Runs with LDA in the unnamed code determine at which isotropic strain the shortest interatomic distance of WSi2 (I4/mmm) comes to 2.510 Å, within 0.004 Å. Runs can be made at -3, -2.5, -2, -1.5, -1, 0, +0.5, +1, +1.5, +2.5 and +3 % and at no other settings.

The run at 0 % comes first and gives 2.571 Å. The result so far is too high. The search continues on the side indicated by the fact that stretching the lattice lengthens the bonds, with -2 % giving 2.533 Å.

The last two runs, joined by a straight line, point to about -3.21 %. The nearest setting, -3 %, gives 2.513 Å. The result meets the target of 2.510 Å within tolerance, so the search stops here, after three runs.

The runs described above are collected below in the order performed.

<table>
<tr><th>strain (%)</th><th>shortest distance (Å)</th></tr>
<tr><td>0</td><td>2.571</td></tr>
<tr><td>-2</td><td>2.533</td></tr>
<tr><td>-3</td><td>2.513</td></tr>
</table>